## Which strain along [001] under uniaxial stress gives Ni3Sn2Sb2 (C2/m) the volume per atom we want?

Using PET-OMat-S in UPET, I look for the strain along [001] under uniaxial stress at which the volume per atom of Ni3Sn2Sb2 (C2/m) equals 18.528 Å³, within 0.004 Å³. You can choose among -0.5, 0, +0.5 and +1 %, since these are the settings at which runs can be done.

I start at 0 % and get 18.471 Å³. The value so far is too low. Since stretching a crystal usually gives it more volume, I know which side to search on, and I try +1 % next. It gives 18.530 Å³. That is close enough to 18.528 Å³, and the search ends. An interpolation between the runs gives about +0.966 % for exactly 18.528 Å³.